Selecting among crystals that contain germanium by their maximum zone-centre phonon frequency without LO shift

Which of 13 crystals that contain germanium has a maximum zone-centre phonon frequency without LO shift of 824.94 cm⁻¹, within 20.00 cm⁻¹? The maximum zone-centre phonon frequency without LO shift was calculated for one candidate at a time with SevenNet-0 in SevenNet 0.13.0. The known mean atomic masses of the candidates are as follows.

```
candidate,structure,mean atomic mass (u)
HfVGe2,P4/mmm,93.67
Zr3NbGe2C2,Cmm2,66.98
HfTiSiGeO8,Imm2,37.92
Hf2GeSnO8,P2/m,56.36
NiPd2IrGe2,P-4m2,101.50
Si3GeSn2,P3m1,65.72
Ge2SnO6,C222,40.00
ScVGe4,F222,64.40
Re2SiGe,P2_1,118.28
Ti3V3Si2Ge,P-6,47.25
Zr3Co3Si2Ge,P-62m,64.36
MgGe2PbN4,Cm,54.10
SiGeSn2O8,I-4,38.84
```

Earlier results for crystals that contain germanium show that those with a higher mean atomic mass mostly have a lower maximum zone-centre phonon frequency without LO shift. This tendency guides the choice of the next candidate.

The first candidate is Re2SiGe, whose maximum zone-centre phonon frequency without LO shift comes out as 377.38 cm⁻¹. To raise the result, a candidate with a lower mean atomic mass is needed. Zr3NbGe2C2, at 66.98 u, gives 663.21 cm⁻¹. The last two results define a straight line. It reaches the target at a mean atomic mass of about 37.95 u. Among those left, HfTiSiGeO8 is closest, at 37.92 u, and gives 819.77 cm⁻¹. This crystal meets the target within the tolerance and is the one sought.